Question: at which biaxial strain in the (110) plane does the strain normal to the plane of Rb4VS4 (P-43m) reach −0.7 %, within 0.2 %? Calculations with PBE in VASP 6.6.1 answer it. Only the settings -2, -1, +1 and +2 % are available for runs.

The search starts at +2 %, which gives −1.5 %.

So far the value is too low, and a crystal that is stretched in a plane usually gets thinner across it. Hence the next run uses −1 %. Result: 0.9 %.

The last two runs give a linear estimate of about +1.0 %. At +1 %, the nearest available setting, the result is −0.8 %.

This lies within the tolerance of the target, so no further run is needed. Total: three runs.